At which biaxial strain in the (0001) plane does the volume per atom of SiGe (P3m1) reach 23.0 Å³, within 0.1 Å³? Calculations with PBEsol in GPAW answer this. Runs can only be done at 0, +1.5, +3 and +4.5 %. Nothing in between is available.

At +1.5 %, the first calculation yields 22.0 Å³. We know that stretching a crystal usually gives it more volume. With the value so far too low, the next setting to try is +4.5 %. It gives 23.0 Å³. The target of 23.0 Å³ is met within the tolerance, and the search finishes after two runs.